The question here is which of 12 crystals of space group Pmmm that contain germanium has a maximum zone-centre phonon frequency without LO shift of 295 cm⁻¹, within 8 cm⁻¹. The maximum zone-centre phonon frequency without LO shift is calculated with PET-MAD-S 1.6 in UPET, one candidate at a time.

We already have the volume per atom of every candidate from earlier calculations. These values are:

```
candidate    volume per atom (Å³)
CsGeI2Br                     39.3
TaNbSiGe                     16.4
HfNbSiGe                     17.3
Ge3SnS4                      21.2
ZrTi3Si2Ge2                  16.1
Ge4SeS3                      20.5
Ti6Nb2Si7Ge                  15.0
ZrTaGe2                      17.9
HfTi3Ge4                     16.5
Ge3SnTe2Se2                  25.9
Ge4Se3S                      21.8
ZrTiSiGe                     17.0
```

Earlier results for crystals of space group Pmmm that contain germanium show that those with a larger volume per atom mostly have a lower maximum zone-centre phonon frequency without LO shift. This guides the choice of the next candidate.

1. The first candidate is Ge3SnTe2Se2, whose maximum zone-centre phonon frequency without LO shift comes out at 158 cm⁻¹.
2. Too low. Moving to a smaller volume per atom, the search takes ZrTi3Si2Ge2, at 16.1 Å³, which returns 344 cm⁻¹.
3. From a linear estimate based on the last two results, the target should lie at a volume per atom of roughly 18.7 Å³. We take ZrTaGe2, whose volume per atom of 17.9 Å³ is nearest, and get 295 cm⁻¹.

The search therefore ends with this crystal.